Which of 12 films that contain silicon reaches an ionisation energy of 5.167 eV, within 0.090 eV? To answer this, the ionisation energy is computed with LDA in CP2K 2026.2 for one candidate at a time. Structural relaxation was carried out earlier with PBE, and the relaxed structures served as input for these calculations.

For each candidate, the band gap is known from previous calculations. The values are as follows.

```
candidate         crystal structure                    film  band gap (eV)
K2CdSiSe4(100)                  I-4                  11.3 Å            1.5
Si15P2N18(0001)                   –   7 Å, P at the surface            1.4
CaAl2SiPb(11-20)               P3m1                   8.7 Å            0.2
Si15As2N18(0001)                  –  7 Å, As at the surface            1.2
MgSiO3(001)                    C2/m                  22.2 Å            2.4
SiGe6(100)                     C2/m        16.3 Å, H-capped            0.5
CdSiAs2(11-20)                  R3m                   4.2 Å            1.0
Si3N4(0001)                  P6_3/m                   5.9 Å            2.4
SiGe2C3(010)                     Cm                   6.4 Å            0.3
TiSiO4(010)                    Cmmm                  12.7 Å            1.0
Mg2SiSnN4(100)                  I-4                   4.7 Å            0.6
SiPbC2(11-20)                  P3m1                   3.4 Å            0.7
```

In earlier results for films that contain silicon, crystals whose band gap is larger mostly have an ionisation energy that is higher, which serves as a guide for the selection.

The first candidate is TiSiO4(010), whose ionisation energy comes out as 8.125 eV. This is too high, so the next candidate should have a smaller band gap. The choice is SiGe2C3(010), whose band gap is 0.3 eV, and it gives 4.782 eV. Drawing a straight line through the two most recent results places the target near a band gap of 0.4 eV. The nearest remaining crystal is SiGe6(100), at 0.5 eV, which yields 4.231 eV. For SiGe6(100) the value moved away from the target, which the rule of thumb did not predict. The band gap therefore does not decide the outcome alone, and the search continues. Since the result lies below the target, a crystal with a larger band gap is taken next: SiPbC2(11-20), at 0.7 eV, which gives 5.170 eV. This crystal is therefore the one the search was looking for, and the search ends after four runs.